### Locating a target density among crystals of space group P3m1 that contain selenium

One at a time, candidates from 11 crystals of space group P3m1 that contain selenium are calculated with PET-OMat-S+D3(BJ) in UPET until one shows a density of 6.677 g/cm³, within 0.100 g/cm³.

The mean atomic mass of each candidate is already known and is listed below.

<table>
<tr><th>candidate</th><th>mean atomic mass (u)</th></tr>
<tr><td>AlGa2InSe4</td><td>74.64</td></tr>
<tr><td>Mo4Se3S5</td><td>65.08</td></tr>
<tr><td>Ga4TeSe2S</td><td>74.56</td></tr>
<tr><td>WMo3Se5S3</td><td>80.23</td></tr>
<tr><td>Mg3TeSeS</td><td>51.92</td></tr>
<tr><td>TaMo3Se3S5</td><td>72.17</td></tr>
<tr><td>Ga8Te2Se3S3</td><td>71.63</td></tr>
<tr><td>In4TeSe2S</td><td>97.11</td></tr>
<tr><td>GaTlTeSe</td><td>120.17</td></tr>
<tr><td>Zn3HgSe4</td><td>89.08</td></tr>
<tr><td>Al4TeSe2S</td><td>53.19</td></tr>
</table>

Since earlier results for crystals of space group P3m1 that contain selenium mostly pair a higher mean atomic mass with a higher density, the candidates are chosen accordingly.

In4TeSe2S is taken first, with a result of 5.356 g/cm³.

The result is too low. The next candidate therefore has a higher mean atomic mass: GaTlTeSe, at 120.17 u, which gives 6.625 g/cm³.

With this result the search is complete after two runs, and this crystal is the one sought.